# A crystal with a chosen Young's modulus, picked from crystals of space group Pm-3m that contain nitrogen

Target: a Young's modulus of 168.56 GPa, within 10.00 GPa. Candidates: 11 crystals of space group Pm-3m that contain nitrogen. Each is calculated in turn with PET-MAD-S 1.6 in UPET 0.3.1.

Mean nearest-neighbour distance for each candidate, from earlier calculations:

```
candidate  mean nearest-neighbour distance (Å)
ThY3N4                                    2.49
Y3CuN                                     2.56
Sc3ZrN4                                   2.26
Sc3TiN4                                   2.21
Sc3AgN                                    2.38
Al3InN4                                   2.12
Ti4BN3                                    2.15
Ti4C3N                                    2.16
Sc3HfN4                                   2.25
Y3ZnN                                     2.58
MgHf3N4                                   2.24
```

For crystals of space group Pm-3m that contain nitrogen, earlier results indicate that the Young's modulus is mostly lower where the mean nearest-neighbour distance is larger. The search uses this to decide which candidate to try. Y3CuN is calculated first. It gives 128.17 GPa. That is too low. So the next candidate has a smaller mean nearest-neighbour distance: Sc3AgN, with 2.38 Å. It gives 173.01 GPa. That matches 168.56 GPa. Search done after two runs.